We seek the pressure at which Li4MgGeO4 (C2/m) has a mean nearest-neighbour distance of 1.945 Å, to within 0.002 Å. The mean nearest-neighbour distance is calculated with PBEsol using VASP 6.6.1. Consider only 0, 2.5, 5 and 7.5 GPa, since runs at any other setting are not possible here.

We begin at 7.5 GPa and obtain 1.934 Å. With the value too low, the next setting is chosen on the side indicated by the fact that pressure usually brings the atoms closer together. This is 2.5 GPa, and the result is 1.957 Å.

The line through the two most recent results meets the target at roughly 5.1 GPa. Rounded to an available setting, this is 5 GPa, giving 1.945 Å. Since this agrees with the target 1.945 Å within the tolerance, the search stops here.